For AlN (zinc blende), we look for the share of Al replaced by Ga that gives a density of 5.6 g/cm³ within 0.1 g/cm³. The density is calculated with SevenNet-l3i5, using SevenNet. The available settings are 0, 25, 50, 87.5 and 100 %. Values between them cannot be run.

We start at 50 %. The result is 4.6 g/cm³. Too low. A single run does not say which way to change the setting, so the next run is at 25 %. It gives 3.9 g/cm³. A straight line through the last two runs reaches the target at about 86 %. The nearest available setting is 87.5 %, and it gives 5.6 g/cm³. No further runs are needed, because this value is within the tolerance. In total, the search took three runs.